### Selecting one of the crystals of space group I-4m2 by its maximum zone-centre phonon frequency without LO shift

A maximum zone-centre phonon frequency without LO shift of 209.03 cm⁻¹, within 8.00 cm⁻¹, is sought among 13 crystals of space group I-4m2. Candidates are calculated one after another with PBEsol+D3 in SIESTA. The following table shows the mean nearest-neighbour distance for each candidate, taken from earlier calculations.

```
candidate   mean nearest-neighbour distance (Å)
Mg2HgTe2Se                                 2.69
RbMg2AsSe                                  2.67
Al2GaAs3                                   2.46
Ga3As2P                                    2.41
GaIn2As3                                   2.56
Ga3SbAs2                                   2.50
Cd2HgTe2Se                                 2.72
Cd2PbS3                                    2.56
Ga3As2N                                    2.25
Mg3Te2S                                    2.62
Zn3Te2S                                    2.47
Cd5TeSe2S2                                 2.57
Hg5TeSe4                                   2.67
```

Earlier results for crystals of space group I-4m2 show that those with a larger mean nearest-neighbour distance mostly have a lower maximum zone-centre phonon frequency without LO shift. This trend guided the choice of candidates.

First, RbMg2AsSe is tried. It gives a maximum zone-centre phonon frequency without LO shift of 324.96 cm⁻¹.

The value is too high. The search moves to a larger mean nearest-neighbour distance. Cd2HgTe2Se, with 2.72 Å, gives 188.31 cm⁻¹.

A linear estimate from the last two results gives a mean nearest-neighbour distance of about 2.71 Å. The closest remaining crystal is Mg2HgTe2Se, at 2.69 Å. Its result is 283.97 cm⁻¹.

Of the values computed in three runs, the one for Cd2HgTe2Se (188.31 cm⁻¹) came closest. By those results and the search rule, the wanted crystal should have a mean nearest-neighbour distance between 2.69 Å and 2.72 Å. No untried candidate falls there, so the search ends without a result.